Sought is the share of Ge replaced by Si at which ZnGeP2 (P-4m2) has a longitudinal speed of sound of 5.32 km/s (within 0.06 km/s). Calculations with MACE-MPA-0 in MACE are used for this. Runs can be performed at the following settings only: 0, 33.3, 66.7 and 100 %.

A starting run at 100 % yields 6.54 km/s. Too high a value was returned by the first run, made at an extreme setting. This left settings on a single side, of which 66.7 % was taken next. It gave 6.11 km/s. A straight line through the last two runs reaches the target at about 6 %. The nearest available setting, 0 %, gives 5.30 km/s. With this, the target of 5.32 km/s is met within the tolerance, and the search is ended.